At which biaxial strain in the (001) plane does the mean nearest-neighbour distance of TiCoCu2 (P4mm) come to 2.497 Å, within 0.001 Å? We run PBE calculations in Quantum ESPRESSO 7.5 to find out. We restrict the search to 0, +0.5, +1 and +1.5 %, since the setup allows runs at these settings only.

The first run, at 0 %, gives 2.484 Å. The last run leaves the value too low. It is known that stretching a crystal usually moves its atoms apart. Accordingly, the next run takes +0.5 %, giving 2.490 Å. By a linear estimate, the target lies at about +1.08 %. The run at +1 %, the nearest available setting, gives 2.497 Å. This lies within the tolerance, and the search closes after three runs.